The question is which of 9 crystals that contain nitrogen has a minimum direct gap of 2.87 eV, within 0.10 eV. I calculated the minimum direct gap for one candidate at a time, with r2SCAN in VASP. The structures were not relaxed with the method used here. That step was done with PBEsol.

This table lists the known mean atomic mass of every candidate.

\begin{tabular}{lrr}
\hline
candidate & structure & mean atomic mass (u) \\
\hline
YScN2 & P4/mmm & 40.47 \\
InB2PN2 & Cm & 32.57 \\
HfGe2N4 & Pm & 54.25 \\
Ge3N4 & P31c & 39.13 \\
Sn3N4 & P6\_3 & 58.88 \\
GaAlN2 & C2/m & 31.18 \\
ScAlN2 & R-3m & 24.99 \\
Al2GaBN4 & Cm & 23.82 \\
YSc2InN4 & R3m & 43.71 \\
\hline
\end{tabular}

Among crystals that contain nitrogen, a higher mean atomic mass mostly goes with a smaller minimum direct gap. That is what earlier results show. It guided my choice here. The first candidate is Sn3N4. Its minimum direct gap comes out as 0.56 eV. This falls short. Ge3N4 has a lower mean atomic mass, 39.13 u, so I tried it next. It gives 2.83 eV. That matches the target of 2.87 eV. The search ends with this crystal, after two runs.